We searched for the shear strain between [1-100] and [0001] that gave Pb4SeS3 (R-3m) a band gap of 0.569 eV, within 0.009 eV. The calculations used r2SCAN in VASP. We did not relax the structures here. That had been done earlier with PBE. The answer had to come from runs at 0, +1.5, +3 and +4.5 %. Those were the only settings allowed.

First we tried 0 %. That gave 0.748 eV.

The first run sat at the edge of the available settings, and its value came out too high. That left one side to search. +3 % came next and gave 0.642 eV.

A linear estimate put the target at about +5.1 %. The next run used +4.5 %, the nearest setting. Result: 0.574 eV.

The result was close enough to the target of 0.569 eV. The search ended after three runs.